**Selection of a crystal from crystals that contain tungsten for a set effective hole mass**

To identify which of 12 crystals that contain tungsten had an effective hole mass of 0.69 mₑ within 0.03 mₑ, the candidates were calculated individually with PBE+D3(BJ) in VASP.

The table below gives the minimum direct gap of every candidate, as known from previous calculations.

| candidate | structure | minimum direct gap (eV) |
|---|---|---|
| WMoSe4 | Pmma | 1.055 |
| WMo3Te2Se3S3 | Pm | 0.786 |
| W2Mo2TeS7 | P3m1 | 1.116 |
| W4SeS7 | Cm | 1.442 |
| Cu2WS4 | I-42m | 1.736 |
| WMoS4 | Pm | 1.595 |
| WMo3Se4S4 | Cm | 1.304 |
| W3MoS8 | R3m | 1.645 |
| W4TeS7 | P3m1 | 1.033 |
| W3MoTe3Se4S | Pm | 0.816 |
| WMoTe4 | Cm | 0.960 |
| WMoTeSe3 | Pmc2_1 | 1.005 |

Among crystals that contain tungsten, a larger minimum direct gap had been found mostly to go with a smaller effective hole mass in earlier results. The search made use of this trend. The first calculation, for W3MoTe3Se4S, yielded 1.12 mₑ. Being too high, the result led to the choice of W4TeS7, a crystal with a larger minimum direct gap of 1.033 eV, which yielded 0.94 mₑ. A linear estimate based on the last two results gave a minimum direct gap of about 1.334 eV. The candidate WMo3Se4S4, with 1.304 eV, was closest and resulted in 0.83 mₑ. By a linear estimate from the two latest results, the target corresponds to a minimum direct gap of about 1.649 eV. The closest remaining candidate, W3MoS8 at 1.645 eV, yielded 0.65 mₑ. A straight line through the last two results put the target at a minimum direct gap of about 1.569 eV. Of the candidates left, WMoS4 came nearest, at 1.595 eV, and it gave 0.67 mₑ. The crystal was therefore the one sought, and the search concluded.